We want to find the biaxial strain in the (001) plane at which HfPdSi (Pnma) has an in-plane stress of −11.259 GPa, to within 1.000 GPa. The calculations use r2SCAN in VASP. Only the settings -3, -1.5, +1.5 and +3 % can actually be computed here.

A first run at +1.5 % comes out at 4.677 GPa.

The current value is too high. From physics, more stretching needs more tensile stress, so the search moves on to −3 %. The result is −11.121 GPa.

This is within the tolerance, and no further runs are needed.